# Screening crystals of space group P3m1 for a target band gap

The task is to find, among 10 crystals of space group P3m1, one whose band gap is 1.962 eV to within 0.040 eV. Each candidate is calculated separately with optB88-vdW in CP2K 2026.2. All crystal structures had first been relaxed with PBEsol, and the calculations start from these.

For all candidates, the mean atomic mass is known in advance:

| candidate | mean atomic mass (u) |
|---|---|
| Si5GeC6 | 23.76 |
| Si5Ge3SnC3 | 42.75 |
| AuSn2SbTe5 | 132.68 |
| AuGe2SbTe5 | 122.44 |
| AuPb2SbTe5 | 152.35 |
| Si6GeSn2C7 | 35.16 |
| Si4SnC5 | 29.11 |
| BaAlSiH | 48.35 |
| ZnCdTe2 | 108.25 |
| HfSi4C5 | 35.09 |

In crystals of space group P3m1, as earlier results show, the band gap is mostly smaller where the mean atomic mass is higher. This points to which candidate to take.

For the first candidate, Si6GeSn2C7, the calculation gives 0.000 eV. The value falls short of the target, which points to a crystal with a lower mean atomic mass. Si4SnC5 has 29.11 u, and its calculation gives 0.985 eV. Since the value is too low, we choose Si5GeC6, whose mean atomic mass is lower, at 23.76 u. Its result is 1.939 eV. This is the crystal we were looking for, so the search ends here.